**Tuning the ionisation energy of AlAs (wurtzite) by varying the thickness of a film with (11-20) faces**

The question is at which thickness of a film with (11-20) faces the ionisation energy of AlAs (wurtzite) reaches 5.35 eV, within 0.02 eV. I answered it with WC calculations in SIESTA 5.4.2. All geometries come from an earlier relaxation with PBEsol. Runs are restricted to the following settings: 4, 8, 12 and 16 Å.

At 16 Å, the first calculation gives 5.28 eV. The first result, taken at the outermost setting, was under the target. The search can only move one way from there, so 8 Å followed, giving 5.47 eV.

The results at 8 Å and 16 Å fall on either side of the target, so 12 Å was chosen between them. It gives 5.36 eV. That meets the target within the tolerance, and the search ends there.

Here are all the runs described above, in the order they were made:

| thickness (Å) | ionisation energy (eV) |
|---|---|
| 16 | 5.28 |
| 8 | 5.47 |
| 12 | 5.36 |